The question is simple to state: what biaxial strain in the (001) plane gives ZnS (zinc blende) a band gap of 1.921 eV, to within 0.007 eV? Calculations with rev-vdW-DF2 in VASP 6.6.1 provide the answer. For this question, I am limited to -0.8, 0, +0.8 and +1.6 %.

I start with a run at -0.8 % and obtain 1.993 eV. At the extreme setting I started from, the result was too high. With just one direction left open, +0.8 % is next, and it gives 1.918 eV. With this I have reached 1.921 eV within the tolerance, after two runs in all.